This example shows how to search 15 crystals of three elements for an effective hole mass of 3.82 mₑ, to within 0.08 mₑ, by calculating the effective hole mass of one candidate at a time with optB86b-vdW in VASP 6.6.1. These calculations start from crystal structures that had been relaxed with another method, namely PBEsol.

Before we begin, it helps to look at the band gap of each candidate, known from earlier calculations.

| candidate | structure | band gap (eV) |
|---|---|---|
| Al3AsP2 | Cc | 1.5 |
| Tl3Br2Cl | P-6m2 | 1.8 |
| AlInS3 | R-3c | 1.3 |
| Mg5Cd2O7 | C2/m | 1.7 |
| ScInN2 | R3m | 1.3 |
| Ce2HfO6 | P-3m1 | 1.7 |
| Lu3InN4 | I4/mmm | 0.7 |
| AlGaO3 | Cm | 3.3 |
| AlInO3 | R-3c | 2.2 |
| In2SeS | Pmn2_1 | 0.6 |
| SiSn3O8 | Pmm2 | 1.4 |
| Ge2N2O | Cc | 2.5 |
| Si3SnO8 | R3m | 3.2 |
| Cs4PCl | P-6m2 | 0.3 |
| ScInN2 | I4_1/amd | 1.6 |

A helpful pattern from earlier results on crystals of three elements is that a larger band gap usually comes with a larger effective hole mass. We follow it when choosing.

1. Our first calculation is for In2SeS, and it gives 0.31 mₑ.
2. The result is below the target, so the next candidate should have a larger band gap. We choose AlGaO3, with 3.3 eV, and get 3.81 mₑ.

The result is near enough to 3.82 mₑ, and this crystal is the one we wanted.